Which of 13 crystals that contain tellurium has a band gap of 2.33 eV, within 0.10 eV? I worked through them one at a time with r2SCAN0 calculations in VASP 6.6.1. All geometries had been relaxed with r2SCAN before I ran these calculations.

I started from the mean atomic mass, which is known for all candidates:

```
candidate     structure  mean atomic mass (u)
ZnHg8Te6S3         P31m                 140.7
SnTe          rock salt                 123.2
Zn4Te2SeS         P-42m                  78.5
Hg3Te2S            P3m1                 148.2
MgTe        zinc blende                  76.0
MgTe           wurtzite                  76.0
Cd4TeSeS2          Amm2                  90.0
Cd4Te2SeS         P-42m                 102.0
Pb5Te2Se3          R-3m                 152.8
Mg4Te2SeS         P-42m                  57.9
Zn3Te2S            P3m1                  80.6
GaSbTeS2           Imm2                  76.6
GeTe                R3m                 100.1
```

In earlier results for crystals that contain tellurium, the ones with a higher mean atomic mass mostly had a smaller band gap, which is what I used here.

I started with Zn4Te2SeS, which gives 2.87 eV.

With the value too high, the next candidate is Cd4TeSeS2, with a higher mean atomic mass (90.0 u). It yields 2.14 eV.

A linear estimate from the last two results gives a mean atomic mass of roughly 87.0 u, so I went with Zn3Te2S (80.6 u), the closest left, and got 2.34 eV.

So this crystal is the answer, after three runs.